The task: find, among 16 crystals that contain cadmium, a crystal whose mean nearest-neighbour distance equals 1.92 Å to within 0.04 Å. SevenNet-l3i5 calculations in SevenNet handle one candidate at a time.

The candidates and their known mean atomic masses:

\begin{tabular}{lr}
\hline
candidate & mean atomic mass (u) \\
\hline
ZnCdH4 (Cmmm) & 30 \\
CdAl2O4 (Imma) & 33 \\
ZnCdHgS3 (Imm2) & 79 \\
MgZnCd4N4 (P4/mmm) & 60 \\
ZnCd2Pt (P4/mmm) & 121 \\
RbCd2BO3F2 (R32) & 45 \\
LiAl2Cd2 (P4/nmm) & 57 \\
Mg8ZnCdO10 (R-3m) & 27 \\
CdHgO2 (P4/mmm) & 86 \\
Mg2CdAsP (P3m1) & 53 \\
SrHf2CdO6 (Fm-3m) & 65 \\
MgZnCd2S2O2 (Amm2) & 51 \\
CdHg2SnS4 (P4/mmm) & 95 \\
MgSc6CdC2 (Fm-3m) & 43 \\
ZnCdHg2S4 (Amm2) & 88 \\
CdPbF4 (P4/mmm) & 66 \\
\hline
\end{tabular}

Among crystals that contain cadmium, a higher mean atomic mass mostly goes with a larger mean nearest-neighbour distance, according to earlier results. This guides our choice of candidates.

First we compute MgZnCd4N4 and find a mean nearest-neighbour distance of 2.11 Å. The value lies above the target, so the next candidate has a lower mean atomic mass: RbCd2BO3F2 at 45 u, giving 1.91 Å. That matches the target 1.92 Å within the tolerance, and the search stops at this crystal after two runs.